The aim of this part of the work was to locate the biaxial strain in the (0001) plane for which the band gap of BaTiO3 (R3m) equals 4.262 eV within a tolerance of 0.020 eV. The calculations were carried out with G0W0@LDA in ABINIT. The structures entering the calculations were taken from an earlier relaxation with PBEsol. Since runs are possible only at 0, +1.5, +3 and +4.5 %, the answer is restricted to these values.

At 0 %, the initial run gives 3.979 eV. With the first run at the edge of the range giving too low a value, the search could continue in one direction only, and the run at +3 % then gave 4.272 eV. This value lies within the tolerance, so the search was complete after two runs.